# Sc2AlInN4 (P3m1): the thickness of a film with (11-20) faces required for a given mean nearest-neighbour distance

The question was at which thickness of a film with (11-20) faces the mean nearest-neighbour distance of Sc2AlInN4 (P3m1) reaches 1.941 Å, within 0.003 Å. It was answered by calculations with PBE in Quantum ESPRESSO 7.5. The answer has to be looked for among 3.5, 5.2, 6.9 and 8.7 Å, since runs are possible at these settings only.

The first run, at 8.7 Å, gave 1.994 Å. Since the first run already used an extreme setting and its value came out too high, the search could only continue in one direction. The next run was made at 5.2 Å, which gave 1.980 Å. The step brought the value closer, but not close enough, so 3.5 Å was tried next, further in the same direction. It gave 1.943 Å. The target of 1.941 Å is met within the tolerance, so no further runs were needed.